Determination of the biaxial strain in the (10-10) plane that yields a prescribed density in BN (wurtzite)

A sequence of runs with GFN1-xTB in tblite 0.8.0 is carried out to identify the biaxial strain in the (10-10) plane at which the density of BN (wurtzite) equals 3.54 g/cm³ within 0.01 g/cm³. The settings considered here are restricted to -1, 0, +1 and +2 %.

A first calculation at 0 % gives 3.49 g/cm³. It is known that stretching a crystal usually lowers its density. With the current value too low, the calculation was therefore repeated at -1 %, which yielded 3.55 g/cm³. With this value, the target of 3.54 g/cm³ is met within the tolerance, so the search was ended after two runs.